## Dependence of the longitudinal speed of sound of PbF2 (fluorite) on pressure

The question was at which pressure the longitudinal speed of sound of PbF2 (fluorite) comes to 4.33 km/s, within 0.02 km/s. We answered it with PBEsol calculations in VASP. Only the settings 5, 10, 15 and 20 GPa can be computed.

The initial run at 10 GPa resulted in 4.16 km/s. The value was too low, but one run cannot show the direction. We therefore ran a second calculation at 20 GPa and obtained 4.45 km/s. A straight line through the last two runs reaches the target at about 15.9 GPa. The nearest available setting is 15 GPa, which gave 4.32 km/s. This lies within the tolerance of the target value. No further runs are needed.